One candidate at a time, the Debye temperature of 10 crystals of three elements is calculated with HSE12s in the unnamed code until one lies within 9.0 K of 351.0 K.

The table below lists the mean nearest-neighbour distance for each candidate, taken from earlier calculations.

<table>
<tr><th>candidate</th><th>mean nearest-neighbour distance (Å)</th></tr>
<tr><td>SrIrAs (P6_3/mmc)</td><td>2.707</td></tr>
<tr><td>YAgS2 (P-42_1m)</td><td>2.637</td></tr>
<tr><td>Sr2Ti2O5 (P4/mmm)</td><td>2.110</td></tr>
<tr><td>Ti2Pb2O5 (P4/mmm)</td><td>2.120</td></tr>
<tr><td>ScAgS2 (P-42_1m)</td><td>2.555</td></tr>
<tr><td>LiCo2Si (Heusler)</td><td>2.322</td></tr>
<tr><td>Al2NiAg (Heusler)</td><td>2.622</td></tr>
<tr><td>LaZnSi (P6_3/mmc)</td><td>2.725</td></tr>
<tr><td>Al3NiAg2 (P4/mmm)</td><td>2.653</td></tr>
<tr><td>Al2NiCu (Heusler)</td><td>2.523</td></tr>
</table>

In earlier results for crystals of three elements, the Debye temperature is mostly lower where the mean nearest-neighbour distance is larger. This is used to choose the next candidate.

For Al3NiAg2, the first candidate, the Debye temperature comes out as 334.6 K.

Too low. Next comes Al2NiAg, whose mean nearest-neighbour distance is smaller, at 2.622 Å, and its result is 359.2 K.

This crystal is the one the search was looking for, found after two runs.